# ZnS (wurtzite): the biaxial strain in the (11-20) plane needed for a target minimum direct gap

Calculations with PBEsol in VASP determine at which biaxial strain in the (11-20) plane the minimum direct gap of ZnS (wurtzite) reaches 1.747 eV, to within 0.020 eV. Only the settings -3, -1.5, 0, +1.5 and +3 % can be computed.

Starting at 0 %, the value is 2.155 eV. This is too high, and a single run does not show which way to go. A second run at +3 % gives 1.760 eV. This is within the tolerance, so the search ends.